Finding the biaxial strain in the (001) plane that gives YAs (rock salt) a chosen volume per atom

PBE calculations in CP2K are used to find the biaxial strain in the (001) plane at which the volume per atom of YAs (rock salt) equals 23.5 Å³ to within 0.1 Å³. Runs are available at -4.5, -3, -1.5 and 0 % and at no other settings.

Starting at −4.5 %, we get a result of 22.9 Å³.

The value obtained so far is too low. Since stretching a crystal usually gives it more volume, the next run uses −1.5 %, which gives 24.1 Å³.

The linear estimate from the last two runs is about −3.0 %. The nearest setting we can use is −3 %, and it gives 23.5 Å³.

This is within the tolerance, so the search is complete.